Using GPAW and PBE, the effective electron mass of 10 crystals of four elements is calculated candidate by candidate until one reaches 1.2 mₑ within 0.1 mₑ. Here are the candidates together with their band gap, taken from earlier calculations.

\begin{tabular}{lr}
\hline
candidate & band gap (eV) \\
\hline
Al2Tl2SO3 (R-3m) & 1.6 \\
Mg5Cd3Se3S5 (Cm) & 1.8 \\
BaCd2AsP (P4mm) & 0.3 \\
Hf2SiGeO8 (Cmmm) & 1.5 \\
SiPbB2O6 (R-3) & 4.4 \\
BeCd3Te2Se2 (P3m1) & 0.4 \\
Ba2TaBiO6 (Pmm2) & 2.0 \\
Sr2ZrTiO6 (Fm-3m) & 2.4 \\
K6BiSbS8 (Cm) & 1.3 \\
ZrSiSn2O8 (Cm) & 3.0 \\
\hline
\end{tabular}

Earlier results for crystals of four elements show that those with a larger band gap mostly have a larger effective electron mass. This guides the choice of the next candidate. To start, we take SiPbB2O6, which gives 1.5 mₑ. To bring the value down, ZrSiSn2O8 is calculated (band gap 3.0 eV, smaller): 1.2 mₑ. Here we have found the crystal in question, and no further run is needed.